### Tuning the in-plane stress of RbSn2PCl6 (P4/mmm) by biaxial strain in the (100) plane

At which biaxial strain in the (100) plane does the in-plane stress of RbSn2PCl6 (P4/mmm) reach -2.02 GPa, within 0.20 GPa? Calculations with PBEsol in VASP 6.6.1 answer this. Runs are possible only at -2.4, -1.2, +1.2 and +2.4 %.

At +2.4 %, the first run yields 1.49 GPa. So far the result is too high. Since more stretching needs more tensile stress, the next run uses +1.2 %. The result is 0.80 GPa. A straight line through the two latest points suggests -3.7 %. Running at -2.4 %, as close as the settings allow, gives -1.97 GPa. The tolerance is met, so the search ends. It took three runs in total.